Selecting a crystal from lithium-doped crystals by its substitution energy

I search 10 lithium-doped crystals for a substitution energy of −1.618 eV, within 0.080 eV, calculating each candidate in turn with SevenNet-0 in SevenNet 0.13.0.

For each candidate, the change in volume per atom from earlier calculations is:

```
candidate   crystal structure                                                              defect  change in volume (%)
IrO2                 P4_2/mnm                                          Li-doped, cell of 24 atoms                −1.281
Mg3ZnHg2S6               P3m1                                          Li-doped, cell of 36 atoms                −1.424
MgO                 rock salt                                          Li-doped, cell of 32 atoms                 0.046
SnSe                rock salt                                          Li-doped, cell of 32 atoms                −1.992
ZnAl2O4                spinel                                          Li-doped, cell of 28 atoms                −0.130
ZnAg2I4                Pmn2_1                                          Li-doped, cell of 28 atoms                 0.680
SrMg2As2                P-3m1  Li-doped, −3% biaxial strain in the (0001) plane, cell of 30 atoms                −0.178
Al3Ga2                   C2/m                                          Li-doped, cell of 30 atoms                −0.253
Mg2ZnO3                  C2/c                                          Li-doped, cell of 36 atoms                −0.859
Pb7Te2S5                 C2/m                                          Li-doped, cell of 28 atoms                −0.598
```

Among lithium-doped crystals, a larger change in volume per atom has mostly gone with a higher substitution energy in earlier results, and this guides my choice.

First I calculate Li-doped Pb7Te2S5 and get −0.876 eV. Too high, so I move to a smaller change in volume per atom and pick Li-doped IrO2 (−1.281 %). The result is −1.593 eV. That matches the target of −1.618 eV within the tolerance, and I stop after two runs.